At what biaxial strain in the (0001) plane does the mean nearest-neighbour distance of ScInN2 (R-3m) come to 2.249 Å, within 0.002 Å? To find out, we ran PBEsol calculations in VASP 6.6.1 at several settings. Because runs can only be done at -1.6, -0.8, 0, +0.8 and +1.6 %, the question has to be settled at one of these settings.

The search begins at 0 %, where the value is 2.264 Å. Our current value is too high. Physics points the way here: stretching a crystal usually moves its atoms apart. Following that, we moved to -1.6 % and obtained 2.246 Å. Because the runs at -1.6 % and 0 % lie on either side of the target, we run at -0.8 % next and obtain 2.255 Å. The target of 2.249 Å lies between the results for -1.6 % and -0.8 %, two neighbouring settings, and neither is close enough to count. The search therefore ends with -1.6 % as the closest setting, at 2.246 Å. Linear interpolation between the two results suggests the target would be reached at about -1.33 %.